This search goes through 13 films with (110) faces, one at a time, until one shows a surface energy of 0.7 J/m² within 0.1 J/m². Method: PET-OMat-S in UPET 0.3.1. Known mean nearest-neighbour distance of the candidates, taken from earlier calculations:

```
candidate      crystal structure    film  mean nearest-neighbour distance (Å)
Ti2ZnPd(110)                P4mm   6.8 Å                               2.6452
PbTe(110)              rock salt  13.9 Å                               3.1028
LuSe(110)              rock salt   3.9 Å                               2.7277
NiW(110)                  P4/mmm   5.6 Å                               2.5834
TaTe4(110)                P4/mcc   9.2 Å                               2.8514
InAs(110)            zinc blende  13.1 Å                               2.6636
W6C5(110)                   C2/m   8.7 Å                               2.0346
AlP(110)             zinc blende  13.6 Å                               2.3612
Fe3Ni2(110)                 C2/m   7.5 Å                               2.3609
ZrVC2(110)                P4/mmm   6.7 Å                               2.1347
NbTe4(110)                P4/mcc   9.4 Å                               2.8339
SnPb4Se5(110)             I4/mmm   6.1 Å                               2.8064
HfPd2(110)                I4/mmm   7.3 Å                               2.7397
```

The choice follows earlier results for films with (110) faces: those with a larger mean nearest-neighbour distance mostly have a lower surface energy. Starting with Fe3Ni2(110): 2.5 J/m². That is too high, so the next candidate should have a larger mean nearest-neighbour distance: TaTe4(110), with 2.8514 Å, which gives 0.1 J/m². Following a straight line through the last two results, a mean nearest-neighbour distance of about 2.7288 Å should fit. LuSe(110), with 2.7277 Å, is the nearest remaining and gives 0.7 J/m². That matches the target of 0.7 J/m² within the tolerance. Search done after three runs.